### Screening band gaps of crystals of space group P1

Using WC in SIESTA, candidates from 12 crystals of space group P1 are calculated one after the other until one has a band gap within 0.10 eV of 0.49 eV.

Previous calculations give these mean nearest-neighbour distances for the candidates.

\begin{tabular}{lr}
\hline
candidate & mean nearest-neighbour distance (Å) \\
\hline
ZrHf3Se8 & 2.624 \\
Ba4Se3S5 & 2.582 \\
TaNbGeSe & 2.615 \\
KNaGa2O4 & 2.134 \\
MgHgSi2S5O & 2.176 \\
Ba4SeS7 & 2.509 \\
ScInSiGeO7 & 1.771 \\
Li3AlGa2S3O3 & 2.033 \\
ZnCd2HgS4 & 2.415 \\
Li3AlGa2SO5 & 1.990 \\
Zr3HfO8 & 2.067 \\
Zn4Si2GeSnN8 & 1.863 \\
\hline
\end{tabular}

For crystals of space group P1, past results show a larger mean nearest-neighbour distance usually together with a smaller band gap. Candidates are picked accordingly. First candidate: Ba4SeS7, with a band gap of 1.02 eV. Above target, so the next pick is TaNbGeSe, whose mean nearest-neighbour distance, 2.615 Å, is larger. Result: 0.00 eV. The two most recent results, joined by a straight line, point to a mean nearest-neighbour distance of roughly 2.564 Å. Ba4Se3S5, with 2.582 Å, is the nearest remaining candidate, and its calculation gave 0.75 eV. Search closed without a result. The target was 0.49 eV, and from the completed runs and the search rule the mean nearest-neighbour distance needed falls between 2.582 Å and 2.615 Å. For the candidates still untried, every mean nearest-neighbour distance lies outside that range. Ba4Se3S5's result of 0.75 eV came closest.